### Crystals of space group P4mm that contain silicon: search for a prescribed maximum zone-centre phonon frequency without LO shift

This section describes a search among 10 crystals of space group P4mm that contain silicon for one whose maximum zone-centre phonon frequency without LO shift equals 284 cm⁻¹, within 5 cm⁻¹. Each candidate is calculated individually with PET-OMat-S in UPET.

Earlier calculations provide the volume per atom for every candidate, as summarised in the following table.

| candidate | volume per atom (Å³) |
|---|---|
| BaIn2Si2 | 32.61 |
| CoNi2PtSi8 | 13.87 |
| NiIrSi2 | 12.92 |
| SrIn2Si2 | 30.51 |
| Na2Al2SiSb | 24.11 |
| CoNi2WSi8 | 13.75 |
| Co2Pd2RuSi5 | 12.53 |
| NbWSi3Ge | 14.63 |
| Na2Al2SiSn | 23.42 |
| CoPtSi2 | 13.07 |

Among crystals of space group P4mm that contain silicon, a larger volume per atom has mostly been found together with a lower maximum zone-centre phonon frequency without LO shift in earlier results, and the search is directed accordingly.

The first calculation is carried out for NiIrSi2 and yields a maximum zone-centre phonon frequency without LO shift of 394 cm⁻¹. As the result is too high, a candidate with a larger volume per atom is taken next. For SrIn2Si2 (30.51 Å³), the calculation gives 284 cm⁻¹. The value agrees with the target of 284 cm⁻¹ within the tolerance, so this crystal is the one being looked for.